**Crystals of space group Cm: looking for a suitable mean nearest-neighbour distance**

I looked for one of 12 crystals of space group Cm with a mean nearest-neighbour distance of 2.675 Å within 0.030 Å, calculating the candidates one by one with PBEsol in VASP 6.6.1. For guidance, the table below gives the known mean atomic mass of each candidate.

| candidate | mean atomic mass (u) |
|---|---|
| GaIn5As5P | 87 |
| AlGa3In2Sb5As | 96 |
| MgZnSi2GeO8 | 27 |
| AlIn4SbAs4 | 91 |
| ZrTi3SO7 | 32 |
| Al3Ga5N8 | 34 |
| NiPd6PtSi4Ge4 | 81 |
| MgZnCd2O4 | 47 |
| In4SbP3 | 84 |
| Ge3Sn2Te4Se | 104 |
| ScGa2N3 | 38 |
| Ga2In4SbAs2P3 | 80 |

Within crystals of space group Cm, earlier results point to a larger mean nearest-neighbour distance for those with a higher mean atomic mass in most cases, so I used that as a guide.

The search began with In4SbP3, giving 2.573 Å.

The value falls short, which calls for a higher mean atomic mass. AlIn4SbAs4, with 91 u, gave 2.585 Å.

That is too low, so the next candidate had a higher mean atomic mass: AlGa3In2Sb5As, at 96 u. It gave 2.619 Å.

Going by a straight line through the last two results, the target should lie at a mean atomic mass near 104 u. I chose Ge3Sn2Te4Se (104 u), the closest of those not yet tried, and got 2.814 Å.

No luck, I'm sorry to say. The search is done, and whilst the results and the guiding rule suggest a mean atomic mass somewhere from 96 u to 104 u, there isn't an untried candidate within those bounds. Of everything tested, AlGa3In2Sb5As came nearest, at 2.619 Å.